# The share of In replaced by Ga at which InAs (zinc blende) reaches a given volume per atom

For InAs (zinc blende), the question is which share of In replaced by Ga brings the volume per atom to 24.40 Å³, within 0.30 Å³. Runs with PBEsol in SIESTA settle it. Calculations are available only at the following settings: 0, 25, 50, 75 and 100 %.

A first calculation at 0 % yields 28.79 Å³. A value that is too high at the very edge of the range leaves only one side to search. Of the settings on that side, 25 % comes next. It gives 27.36 Å³. By a linear estimate from the two latest runs the target lies at about 77 %, so the next run is made at 75 %, the nearest setting available. It gives 24.58 Å³. This lies within the tolerance of the target, so the search ends after three runs.